The question is which share of Ga replaced by Al brings the lattice parameter c of GaCuS2 (R-3m) to 20.454 Å, within 0.003 Å. It is answered by PBEsol calculations carried out with the unnamed code. Runs are available at 0, 33.3, 66.7 and 100 % and at no intermediate or further settings.

Starting at 100 %, the calculated value is 20.407 Å.

With the first run at the edge of the range giving too low a value, the search could only move in one direction. 66.7 % was therefore used next and gave 20.429 Å.

A linear estimate based on the last two runs gives 29 %. This is rounded to the nearest available setting, 33.3 %, which gives 20.452 Å.

This is within the tolerance, so the search ends after three runs.